This section determines, by PET-OMat-S calculations in UPET, the pressure that brings the lattice parameter a of Zn2Al2O5 (P6_3/mmc) to 3.0692 Å with a tolerance of 0.0030 Å. It should be borne in mind that the workflow permits runs at 0, 4, 8 and 12 GPa alone.

At 0 GPa, the starting point, the result is 3.1169 Å.

It is known that pressure usually shortens the lattice parameters. With the present value too high, the search therefore moves to 8 GPa, which returns 3.0707 Å.

With this the target of 3.0692 Å is met to within tolerance, and no further runs are needed.